Finding the thickness of a film with (110) faces that gives AlN (zinc blende) the wanted electron affinity

To find the thickness of a film with (110) faces that brings the electron affinity of AlN (zinc blende) to 2.94 eV, within a tolerance of 0.01 eV, a sequence of RPBE calculations was run with SIESTA. Calculations are available only at 4.7, 7.8, 10.9 and 14 Å, so the answer has to be drawn from these settings.

A calculation at 7.8 Å provides the starting value of 3.02 eV. Being too high, the value calls for a second run to find the direction, and at 14 Å this yields 2.91 eV. The values at 7.8 Å and 14 Å fall on either side of the target, which leads to a calculation at 10.9 Å between them, with the result 2.93 eV. This lies within the tolerance, and the search ended there.